The question here is which share of Na replaced by Li gives Na3Sb (P6_3/mmc) a lattice parameter a of 5.274 Å, within 0.020 Å. I calculated it with PBEsol in VASP. The only settings available for runs are 0, 33.3, 66.7, 83.3 and 100 %.

Starting at 100 %, I get 4.643 Å. Since the starting setting was already an extreme one and the result was too low, I could only move in one direction. The next run, with 83.3 %, gives 4.717 Å. Not far enough yet, so the next run is further along at 33.3 %, which gives 5.198 Å. I kept going the same way, to 0 %, and got 5.318 Å. No available setting hits the target. The results for 0 % and 33.3 % bracket 5.274 Å, yet both miss the tolerance. I note 0 % as the closest, at 5.318 Å, and a linear interpolation puts the target at roughly 12 %.